**Finding the strain along [1-100] under uniaxial stress for a set band gap in Cd2TeSe (P3m1)**

This entry finds the strain along [1-100] under uniaxial stress at which the band gap of Cd2TeSe (P3m1) reaches 0.18 eV, within 0.01 eV. Calculations with PBEsol in SIESTA supply each value. Only the settings -3, -2, -1 and 0 % are available for this search.

Starting at 0 %, the calculation gives 0.25 eV. The first result, from a setting at the end of the range, lies above the target. The remaining settings all lie on one side, and the search picks -1 % from them. This run returns 0.21 eV.

The last two runs, joined by a straight line, point to about -1.7 %. The search takes -2 %, the nearest available, and obtains 0.18 eV. The value falls within the tolerance of the target, which ends the search.